At which strain along [001] under uniaxial stress does SiGeN2O (Cm) have a minimum direct gap of 5.961 eV, to within 0.010 eV? We address this with GLLB-SC calculations in GPAW 26.7.0. The atomic positions and cell shapes were taken from a prior PBEsol relaxation. Only the settings -2.4, -1.2, 0, +1.2 and +2.4 % were available for the runs.

The first run, at 0 %, gives 5.869 eV. The target is higher than this. A second point at +2.4 % is taken to find the direction. It returns 5.667 eV. The last two runs suggest, on a straight line, a setting of about -1.1 %. The closest available choice is -1.2 %, which gives 5.923 eV. The last change helped but was not enough. The next setting is -2.4 %, which gives 5.958 eV. The result is within the tolerance. No further runs are needed.